At which pressure does the change in volume per atom of Si3Ge5 (P3m1) equal -1.954 %, within 0.090 %? The question is answered by GFN1-xTB calculations in tblite. Results may be obtained at 0.5, 1, 1.5 and 2 GPa, but not at intermediate or other settings.

A first calculation at 0.5 GPa gives a value of -0.680 %. At the limit of the range the value obtained was higher than required. The search therefore moves inward to 1 GPa, for which the calculation gives -1.301 %.

A linear estimate from the last two runs places the target near 1.53 GPa. The closest available setting is 1.5 GPa, which gives -1.913 %. This satisfies the tolerance. In total the search comprised three runs.